At which share of Mg replaced by Cd does the volume per atom of Mg5ZnO6 (P31m) reach 13.06 Å³, within 0.20 Å³? Calculations with SevenNet-l3i5 in SevenNet 0.13.0 are used to answer this question. Within this study, a crystal can be computed at 0, 20, 60, 80 and 100 % only.

A first calculation at 80 % yields 15.32 Å³. Because the value is above the target and its trend is not yet known, the next run is placed at 60 %. It gives 14.51 Å³.

A straight line through the previous two results meets the target at approximately 24 %. Running at the nearest available setting, 20 %, gives 12.98 Å³. That is close enough to the target of 13.06 Å³, so the search stops after three runs.